A crystal with a band gap of 0.26 eV within 0.03 eV is sought among 8 crystals of space group Cm that contain nitrogen. The calculations, performed one candidate at a time, employ PBEsol+D3 in SIESTA 5.4.2. For each candidate, the mean nearest-neighbour distance has been determined in earlier calculations. These values are collected below.

| candidate | mean nearest-neighbour distance (Å) |
|---|---|
| In6PN5 | 2.19 |
| Ga6PN5 | 1.98 |
| In2PN | 2.28 |
| Al2PN | 2.03 |
| Al6PN5 | 1.92 |
| AlGa2In3N6 | 1.97 |
| Ga2PN | 2.07 |
| Al2GaIn3N6 | 1.96 |

Among crystals of space group Cm that contain nitrogen, previous calculations indicate that a larger mean nearest-neighbour distance generally accompanies a smaller band gap, and the selection is made accordingly.

The first candidate is In2PN, with a calculated band gap of 0.00 eV. With the result too low, In6PN5 is selected for its smaller mean nearest-neighbour distance (2.19 Å). Its calculated value is 0.00 eV. The value lies below the target. The next candidate, Al2PN, has a smaller mean nearest-neighbour distance of 2.03 Å and gives 0.27 eV. Its result meets the target of 0.26 eV, so this is the crystal that was looked for.